### Screening crystals of space group P-4m2 for a wanted minimum direct gap

We are looking among 10 crystals of space group P-4m2 for one with a minimum direct gap of 2.53 eV, to within 0.09 eV. Each candidate is calculated separately with PBEsol in VASP 6.6.1.

Before starting, it helps to have the mean nearest-neighbour distance of each candidate at hand. These values come from earlier calculations:

```
candidate     mean nearest-neighbour distance (Å)
TaInO4                                     2.0260
ScAlAs2                                    2.5133
Al4Sb3P                                    2.5726
Be2SeS                                     2.1403
Al6AsP5                                    2.3792
Rb2Ge2Br3Cl3                               2.8518
ZrTiCo2As2                                 2.4398
Cs2K3NaTeO2                                2.6997
InAlSb2                                    2.7165
Ga3AlAs4                                   2.4541
```

Earlier results for crystals of space group P-4m2 show that those with a larger mean nearest-neighbour distance mostly have a smaller minimum direct gap. We use this to guide the choice among the candidates.

We begin with TaInO4 and obtain 3.05 eV.

That is too high, so next we take a crystal with a larger mean nearest-neighbour distance: Be2SeS, whose mean nearest-neighbour distance is 2.1403 Å. It gives 2.54 eV.

This is close enough to the target of 2.53 eV, and the search ends with this crystal after two runs.